Our goal was a volume per atom of 11.208 Å³, within 0.008 Å³, for ZrTiO4 (Cmmm). The question was which strain along [001] under uniaxial stress gave this, and we found out by calculation with LDA in Quantum ESPRESSO. We restricted ourselves to -1.5, 0, +1.5 and +3 %, because no calculations could be carried out at any other setting.

As a starting point we chose +1.5 %. The result was 11.320 Å³. At this point the value was too high. We knew that stretching a crystal usually gives it more volume, so we chose 0 % as the next setting, on the side that this pointed to. It gave 11.266 Å³. A straight line through the last two runs reached the target at about −1.6 %. The nearest setting available was −1.5 %, which gave 11.210 Å³. This was within the tolerance, so the search stopped here.